Which of 11 crystals of space group C222 has a Young's modulus of 336 GPa, within 10 GPa? The Young's modulus is calculated with PET-OMAD-S in UPET 0.3.1, one candidate at a time. From earlier calculations, the candidates have the following values of formation energy.

```
candidate    formation energy (eV/atom)
Ta2WSi6                          −0.506
Nb8C3N3                          −0.914
Al8Cu3Ir                         −0.295
AlGa2In3As6                      −0.257
AlGa2In3P6                       −0.312
Sr3CaSi8                         −0.425
Si10SnC                           0.112
Si3GeC2                           0.177
ZrHf2MoSi8                       −0.600
AlGa2In3Sb6                      −0.087
Hf2TiWSi8                        −0.549
```

Previous calculations on crystals of space group C222 show a tendency for the Young's modulus to be lower when the formation energy is higher, and this informs the selection. The first candidate is Al8Cu3Ir, whose Young's modulus comes out as 76 GPa. Since the result is too low, Nb8C3N3 is chosen next for its lower formation energy of −0.914 eV/atom. The result is 340 GPa. With the target at 336 GPa, this result is close enough, and the search concludes with this crystal.